Let's find the pressure at which the volume per atom of Bi3Sb3Se4S2 (P3m1) hits 25.729 Å³, within 0.100 Å³. We use VASP with rev-vdW-DF2 for each run. The settings we can run are 0, 1.5, 3 and 4.5 GPa, and those are the only ones available to us.

A first run at 0 GPa gives 28.037 Å³. The value so far is too high. We know that pressure lowers the volume per atom, so the next setting should be on the side this points to. That is 3 GPa, and it gives 26.295 Å³. A straight line through the last two runs reaches the target at about 4.0 GPa. The nearest setting we can use is 4.5 GPa, and it gives 25.669 Å³. Close enough, so no further runs are needed.